The question is which strain along [100] under uniaxial stress brings the mean nearest-neighbour distance of MgZn2Cd2O5 (C2/m) to 2.149 Å, within 0.001 Å. Calculations with MACE-MPA-0 in MACE answer it. The available settings are -2.25, -1.5, -0.75 and 0 %. No others can be run.

At -2.25 %, the first result is 2.123 Å. The value so far is too low. It is known that stretching a crystal usually moves its atoms apart. This points to -0.75 %. The run there gave 2.142 Å.

A straight line through the last two results points to roughly -0.20 %. The next run uses 0 %, the nearest setting. It yields 2.149 Å. This is within the tolerance. The search ends.

Below is the full list of runs, from first to last.

| strain (%) | mean nearest-neighbour distance (Å) |
|---|---|
| -2.25 | 2.123 |
| -0.75 | 2.142 |
| 0 | 2.149 |